## Screening crystals of space group P1 for a target effective hole mass

This search covers 11 crystals of space group P1, and the aim is an effective hole mass of 0.370 mₑ within 0.080 mₑ. Candidates are calculated one by one with PBE in CP2K. Structures used here come from an earlier relaxation with PBEsol.

For each candidate, the band gap is already known from earlier calculations:

| candidate | band gap (eV) |
|---|---|
| LiAg3C2O6 | 0.980 |
| MgZn3Si4N8 | 3.518 |
| Zr2HfSi3N8 | 2.584 |
| Si8GeSn | 0.591 |
| HfSiCO6 | 4.775 |
| ScInSiGeO7 | 3.384 |
| AlGaIn4As4P2 | 0.402 |
| Ba2PbAs2O8 | 3.483 |
| Sc2Al2GaInN6 | 2.042 |
| SiGe2CN4O2 | 3.692 |
| Mg4ZrSi2SnN8 | 2.678 |

Guiding the choice is a trend seen in earlier results for crystals of space group P1, where a larger band gap mostly goes with a larger effective hole mass.

First in line is HfSiCO6, whose effective hole mass is 2.845 mₑ.

This is too high, so a crystal with a smaller band gap is next: LiAg3C2O6, with 0.980 eV. It gives 1.169 mₑ.

With the result too high, AlGaIn4As4P2 is chosen for its smaller band gap of 0.402 eV. It yields 0.080 mₑ.

According to a straight line through the last two points, a band gap of about 0.556 eV should meet the target. The closest remaining choice, Si8GeSn at 0.591 eV, gives 0.198 mₑ.

After four runs, the screen ends without a match. Going by the results so far and the rule that guided the search, the wanted crystal should have a band gap between 0.591 eV and 0.980 eV, yet none of the untried candidates falls in that range. The closest result was that of Si8GeSn, with 0.198 mₑ.